The task is to identify which of 8 films that contain lead has an ionisation energy of 6.2 eV within 0.1 eV. Candidates are calculated one after another with LDA, using PySCF 2.15.1. Prior to these calculations, all structures had been relaxed with PBE. Earlier calculations provide the band gap of every candidate, as summarised in the table below.

| candidate | crystal structure | film | band gap (eV) |
|---|---|---|---|
| GeSn2Pb(11-20) | P3m1 | 4.6 Å | 0.252 |
| Pb2TeS(11-20) | R-3m | 4.4 Å | 1.413 |
| SnPbSeS(11-20) | R3m | 6.4 Å | 0.445 |
| Pb3Te2Se(10-10) | P-3m1 | 15.8 Å | 0.552 |
| PbTe(001) | rock salt | 13.1 Å | 1.030 |
| Pb4SeS3(10-10) | R-3m | 6.2 Å | 0.376 |
| SnPb2Se2S(11-20) | P3m1 | 8.6 Å | 0.887 |
| CsPbBr3(100) | I4/mcm | 16.6 Å | 2.148 |

In earlier results for films that contain lead, the band gap and the ionisation energy mostly increase together. This relation, limited to films that contain lead, served as a guide in the search. A first calculation is performed for Pb4SeS3(10-10) and yields an ionisation energy of 5.0 eV. As the value falls short of the target, a candidate with a larger band gap is chosen, namely CsPbBr3(100) (2.148 eV), which yields 6.3 eV. This crystal is thus the one sought, and no further candidates were calculated. In total, two runs were made.